We now use MACE and MACE-MPA-0 to find out at what share of Ga replaced by Al the longitudinal speed of sound of Ga3BP3N (Amm2) comes to 6.604 km/s, allowing a tolerance of 0.100 km/s. Runs are possible at 0, 33.3, 66.7 and 100 %, and at no other settings in between or beyond these.

The first run, at 0 %, gives 5.184 km/s. Because the first run was already at an extreme setting and came out too low, only settings in the other direction remain. We therefore move to 66.7 %, which gives 6.563 km/s. That falls within the tolerance, and the search is complete.